The aim is to find, among 10 crystals that contain barium, one with a maximum zone-centre phonon frequency without LO shift of 878.96 cm⁻¹ within 10.00 cm⁻¹. Candidates are calculated one by one using rigid-ion Morse in LAMMPS.

Earlier calculations give the following values of bulk modulus for the candidates.

```
candidate          structure  bulk modulus (GPa)
BaSr2Zr3O9             P-3m1               181.1
BaSrZr2O6              Fm-3m               180.9
BaGeO3                  R-3m               131.6
BaTiAl2O6             P2_1/m                80.0
Ba4CaO5                 I4/m                62.9
Ba3Zr2SnO9              Cmmm               170.7
BaSrGe2O6              Fm-3m               193.7
Ba2MnO3                 C2/c                60.1
BaTiO3      cubic perovskite               162.8
BaSrTiSnO6              Pmmm               159.7
```

In earlier results for crystals that contain barium, crystals whose bulk modulus is higher mostly have a maximum zone-centre phonon frequency without LO shift that is higher as well. This trend steers the search.

The calculation for Ba2MnO3, the first candidate, yields a maximum zone-centre phonon frequency without LO shift of 629.02 cm⁻¹. As the value falls short of the target, a crystal with a higher bulk modulus is chosen next. This is BaGeO3, at 131.6 GPa, and the result is 882.10 cm⁻¹. This is the crystal the search was looking for, so it ends here.